Search among crystals that contain antimony for a chosen minimum direct gap

This section describes a search among 8 crystals that contain antimony for a minimum direct gap of 0.4 eV, within a tolerance of 0.1 eV. Each candidate was calculated in turn with HSE06 as implemented in VASP 6.6.1. The crystal structures used here had been relaxed beforehand with PBE. We list below the mean atomic mass of all candidates, which is known beforehand.

| candidate | mean atomic mass (u) |
|---|---|
| TlSbO3 (R-3) | 75 |
| LaLu2SbO6 (R32) | 71 |
| AlGa2Sb3 (Imm2) | 89 |
| Na2LiSbI6 (P4/m) | 94 |
| LaScSb2O6 (R3m) | 52 |
| Al5SbAs3P (Imm2) | 51 |
| LiAg2SbI6 (P4/m) | 111 |
| AgSbS2 (C2/c) | 73 |

Earlier results for crystals that contain antimony show that those with a higher mean atomic mass mostly have a smaller minimum direct gap. We use this to guide the choice of candidates. For the first candidate, LaScSb2O6, the calculation yields a minimum direct gap of 4.7 eV. The value lies above the target. A crystal with a higher mean atomic mass is therefore next: LiAg2SbI6, whose mean atomic mass is 111 u. It gives 0.4 eV. This crystal satisfies the target of 0.4 eV, which ends the search.